# Choosing from crystals of space group Fm-3m by minimum direct gap

Among 12 crystals of space group Fm-3m, the aim is one with a minimum direct gap of 2.48 eV, within 0.10 eV. Candidates are calculated one after another with HSE06@PBE in GPAW 26.7.0. Before these calculations, the structures were relaxed with r2SCAN, a different method. The candidates and their known mean atomic masses are as follows.

| candidate | mean atomic mass (u) |
|---|---|
| Cs2YAgBr6 | 94 |
| Cs2SnBr6 | 96 |
| Tl2TeI6 | 144 |
| Sr2YSbO6 | 48 |
| Ag2PtCl6 | 69 |
| NaLaSn2O6 | 50 |
| Rb2PdBr6 | 84 |
| Sr2CaMoO6 | 41 |
| CsTlF3 | 79 |
| Li2PtCl6 | 47 |
| Cs2SeBr6 | 92 |
| K3InCl6 | 44 |

Among crystals of space group Fm-3m, a higher mean atomic mass has mostly gone with a smaller minimum direct gap in earlier results. That guided the choice here. I started with Cs2YAgBr6. Its minimum direct gap comes out as 4.94 eV. The value is too high, so a higher mean atomic mass is needed. Tl2TeI6, at 144 u, gives 2.08 eV. That is too low, so the next candidate has a lower mean atomic mass: Cs2SnBr6, at 96 u. It gives 2.47 eV. So this crystal is the one that was wanted, and no further candidates need to be checked.